It is asked at which thickness of a film with (100) faces the electron affinity of SnO2 (rutile) reaches 6.55 eV, within 0.02 eV. The question is answered by calculations with RPBE+D3 in VASP. The settings open to calculation are restricted to 4.8, 7.2, 9.7 and 12.1 Å.

The first run, at 7.2 Å, gives 6.31 eV.

This value is too low. Since a single run does not show in which direction to proceed, a second run is made at 4.8 Å. It gives 6.15 eV.

Since the last step led away from the target, the direction is reversed and the run is made at 12.1 Å. The result is 6.56 eV.

At 12.1 Å, a value of 6.56 eV is obtained, which meets the target. In all, three runs were required.